**Biaxial strain in the (100) plane as a means of setting the maximum zone-centre phonon frequency without LO shift of Y2ScInN4 (C2/m)**

The aim is to find the biaxial strain in the (100) plane that brings the maximum zone-centre phonon frequency without LO shift of Y2ScInN4 (C2/m) to 566.9 cm⁻¹ with a tolerance of 2.0 cm⁻¹. Calculations are carried out at the PBE level in VASP. The search is restricted to the discrete settings -1, 0, +1 and +2 %.

The first calculation, at 0 %, gives 554.4 cm⁻¹. The value is too low. Since one run alone does not show which way to proceed, a further run is made at +2 %, which yields 532.2 cm⁻¹. A linear estimate from the two latest runs gives approximately -1.1 %. Running at the nearest available setting, -1 %, yields 565.6 cm⁻¹. Agreement with 566.9 cm⁻¹ is thus achieved within the tolerance, concluding the search after three runs.

All calculations are summarised in the following table, in chronological order.

\begin{tabular}{lr}
\hline
strain (\%) & max. phonon at Γ, no LO shift (cm⁻¹) \\
\hline
0 & 554.4 \\
2 & 532.2 \\
-1 & 565.6 \\
\hline
\end{tabular}